The aim is to find the thickness of a hydrogen-capped film with (10-10) faces for which SiC (wurtzite) has a band gap of 2.53 eV, with a tolerance of 0.04 eV. Each run is a calculation with PBE in VASP. Keep in mind that runs exist for 5.4, 10.7, 16.1 and 21.4 Å only.

At 21.4 Å, the first run gives 2.45 eV. With the first run at the edge of the range and its value too low, there is just one direction left. We continue with 10.7 Å and obtain 2.76 eV.

Since the results at 10.7 Å and 21.4 Å bracket the target, we try 16.1 Å, which lies between them, and get 2.55 eV. Since this is within the tolerance, the search is complete.